# A search of crystals that contain magnesium for a specified band gap

Which of 9 crystals that contain magnesium has a band gap of 2.6 eV, within 0.2 eV? We calculated the band gap with r2SCAN+rVV10 in VASP 6.6.1, one candidate at a time. The structures entering these calculations had been optimized with PBEsol. The following table gives the known mean atomic mass of each candidate.

\begin{tabular}{lrr}
\hline
candidate & structure & mean atomic mass (u) \\
\hline
Mg4SiGeO8 & P3m1 & 23.28 \\
Mg4HgTe5 & R3m & 93.58 \\
MgHfSi & P6\_3/mmc & 76.96 \\
MgGeN2 & R3m & 31.24 \\
LiMgN & P4\_2/mmc & 15.08 \\
Mg4TeSe2S & Pm & 51.85 \\
MgAg & R-3m & 66.09 \\
Mg2Zn3O5 & Imm2 & 32.47 \\
Mg2HfO4 & Imma & 41.59 \\
\hline
\end{tabular}

For crystals that contain magnesium, earlier results indicate that the band gap is mostly smaller where the mean atomic mass is higher. The search made use of this relation. We began with Mg2HfO4, for which the band gap is 4.8 eV. As the result exceeds the target, we turned to a crystal with a higher mean atomic mass, namely MgHfSi (76.96 u), which yields 0.0 eV. A straight line through the two most recent results meets the target at a mean atomic mass near 57.80 u. The nearest remaining candidate, Mg4TeSe2S with 51.85 u, gives 2.5 eV. The result lies within the tolerance, and this crystal is therefore the one sought.